Problem: which of 14 crystals of space group P3m1 has a minimum optical phonon frequency of 77.3 cm⁻¹, within 3.0 cm⁻¹? The minimum optical phonon frequency is calculated with PBEsol in Quantum ESPRESSO 7.5, one candidate at a time.

Previous calculations provide the volume per atom of all candidates. They are collected in the following table.

```
candidate  volume per atom (Å³)
TiZnN2                   10.431
Si4SnC5                  11.402
SiC3                      8.052
CaZn2O3                  13.425
SiSnC2                   13.062
AlGa2N3                  11.079
AlGaBP3                  17.279
NiPtRu2                  13.159
Sc2AlGaN4                12.485
Al5GaN6                  10.628
Al2GaAs2P                21.985
LaYS3                    24.014
Cd4SeS3                  25.645
Zn3TeSeS                 23.062
```

In earlier results for crystals of space group P3m1, the volume per atom and the minimum optical phonon frequency mostly move in opposite directions: a larger volume per atom, a lower minimum optical phonon frequency. This trend guides the search among the candidates.

First candidate: Sc2AlGaN4, with 102.2 cm⁻¹. To lower the result, CaZn2O3 is taken next, with a larger volume per atom of 13.425 Å³. It gives 54.1 cm⁻¹. Too low, so a smaller volume per atom is chosen: SiSnC2, at 13.062 Å³. Result: 82.5 cm⁻¹. Too high, so a larger volume per atom is chosen: NiPtRu2, at 13.159 Å³. Result: 75.9 cm⁻¹. The tolerance is met, and the search ends with this crystal.